**Search for a target minimum direct gap among crystals that contain selenium**

The minimum direct gap of 13 crystals that contain selenium is calculated one candidate after another with revTPSS in VASP 6.6.1, until one is within 0.08 eV of 2.21 eV. The geometries were taken from earlier relaxations with PBEsol.

For all candidates the mean atomic mass is known in advance. The values are:

```
candidate              mean atomic mass (u)
LiInSe2 (R-3m)                           70
Mg3Zn2Se2S3 (R3m)                        46
GeSn2Te2Se (P3m1)                       107
ZnCd3Se4 (P3m1)                          90
Mg3ZnSe4 (P3m1)                          57
Ca4Te3Se (Pm-3m)                         78
Al2GaInSe6 (R3)                          71
ZnBe3Cd2Te3Se3 (P31m)                    78
Zn2Hg3Se2S3 (R3m)                        99
HgPbTeSe (R3m)                          154
BaSeO4 (F-43m)                           47
Zr3HfSe8 (P-4m2)                         90
SnPb4Te4Se (R3m)                        154
```

The choice was guided by earlier results for crystals that contain selenium, in which a higher mean atomic mass mostly comes with a smaller minimum direct gap.

1. The first calculation is for Al2GaInSe6 and gives 0.67 eV.
2. The result is too low, so a crystal with a lower mean atomic mass is chosen next: Mg3Zn2Se2S3, with 46 u. It gives 2.27 eV.

With this result the search is complete: this crystal is the one required.